Our target is a change in volume per atom of -6.255 % for Co2Sn3Pb (Fmm2), within 0.200 %, and the setting to vary is the pressure. Each run is an r2SCAN calculation in the unnamed code. Any answer has to come from a short list, since runs are available at 2, 4, 6 and 8 GPa and nowhere in between.

The opening run is made at 6 GPa and returns -4.896 %. So far the value is too high, and with a single run there is no telling which direction helps. At 8 GPa, the second run gives -6.241 %. That lies within the tolerance, and no further runs are needed.